We wish to know the pressure at which the Debye temperature of ZnO (zinc blende) comes to 376.5 K, give or take 1.0 K. Calculations with PET-OMAD-S, carried out in UPET, will settle the question. It should be borne in mind that the computations are limited to 0, 1.5, 3 and 6 GPa.

The opening run is made at 0 GPa, and it returns 382.7 K. The opening run, at an extreme setting, gave too high a value. That leaves settings on a single side. Next is 1.5 GPa, with a result of 376.0 K. That result is close enough to the target of 376.5 K, and the search ends after two runs.